## Finding the biaxial strain in the (0001) plane that gives GaIn2N3 (P3m1) a chosen minimum direct gap

Which biaxial strain in the (0001) plane gives GaIn2N3 (P3m1) a minimum direct gap of 0.352 eV, within 0.008 eV? Runs with r2SCAN in VASP settle it. The structures used here are PBEsol relaxations. Runs are possible only at the following settings: -4.5, -3, -1.5 and 0 %.

At −3 % the result is 0.257 eV. Too low. One point gives no direction, so the next run is at −1.5 %, with 0.330 eV.

The step helped but not enough. Going further, to 0 %, gives 0.371 eV. No setting meets the target. −1.5 % and 0 % are neighbours, and the target lies between their results, but neither is within the tolerance. The closest is 0 %, with 0.371 eV. A straight line between the two results reaches 0.352 eV at about −0.7 %.